At what strain along [001] under uniaxial stress does the volume per atom of InAlSb2 (Cm) come to 32.058 Å³, within 0.020 Å³? I answered this with PBEsol calculations in VASP. It should be said that runs could only be carried out at -2, -1, 0, +1 and +2 %, and no intermediate settings were considered.

Starting at 0 % gives a value of 31.812 Å³. It is known that stretching a crystal usually gives it more volume. As the result up to this point was too low, this pointed towards +2 %, which gave 32.054 Å³. The result is within the tolerance of the target, so the search finished after two runs.